**Finding the share of Ge replaced by Si that gives Ge (diamond) a chosen Debye temperature**

In this part I wanted to find out at which share of Ge replaced by Si the Debye temperature of Ge (diamond) reaches 416 K, within 20 K. To answer this I ran calculations with PBEsol in Quantum ESPRESSO 7.5. Only 0, 12.5, 50, 87.5 and 100 % could be used as settings in my runs.

At 50 %, where I began, the value came out as 454 K. The value was above the target, but with only one run I did not know in which direction to change the setting. I therefore tried 0 % next and got 350 K. Between 0 % and 50 % the result passes the target, so I ran 12.5 % next. This gave 373 K. I found no setting that works. The neighbouring settings 12.5 % and 50 % give results on either side of 416 K, yet both are outside the tolerance. Of the two, 50 % comes closest with 454 K, and a linear estimate puts the target at about 32 %.